Progress report: share of P replaced by As and the mean nearest-neighbour distance of AlGa2P3 (Cc)

The question for AlGa2P3 (Cc) is at which share of P replaced by As its mean nearest-neighbour distance reaches 2.3849 Å, within 0.0050 Å. I am answering it with r2SCAN calculations in VASP. I have set up calculations at 0, 16.7, 50, 83.3 and 100 % only. Settings between these values are not possible.

I started at 16.7 %, which gives 2.3676 Å.

The value is too low so far. With only one point the direction is unknown, so next I calculated at 0 % and got 2.3601 Å.

The linear estimate from the last two runs is about 55 %. At 50 %, the nearest setting I can use, the result is 2.3833 Å.

This result lies within the tolerance, and I ended the search at this point.